# A search over the shear strain between [0001] and [1-100] for a wanted isotopically pure lattice thermal conductivity at 300 K of ZnTe (wurtzite)

We look for the shear strain between [0001] and [1-100] that brings the isotopically pure lattice thermal conductivity at 300 K of ZnTe (wurtzite) to 17.7 W/(m K) within 0.1 W/(m K), calculating with PBEsol in VASP 6.6.1. We can perform runs at 0, +1.12, +2.25 and +3.38 %, but at no other settings.

A first calculation at 0 % returns 18.2 W/(m K). The value obtained at the extreme setting used first is too high. This leaves only the settings on one side to be examined, beginning with +2.25 %, for which the calculation gives 17.7 W/(m K). With this the target of 17.7 W/(m K) is met within the tolerance, and the search is complete.